For GaCuSe2 (I-42d), the aim is a density of 5.52 g/cm³, within 0.01 g/cm³. The biaxial strain in the (001) plane is varied, and each setting is calculated with PBEsol in GPAW. Runs can be carried out at -1.2, 0, +1.2 and +2.4 %, and at no other setting.

The initial run is made at 0 % and gives 5.57 g/cm³. The value so far is too high. It is known that stretching a crystal usually lowers its density. The next run therefore uses +1.2 %, which gives 5.52 g/cm³. This result is within the tolerance. No further run is needed.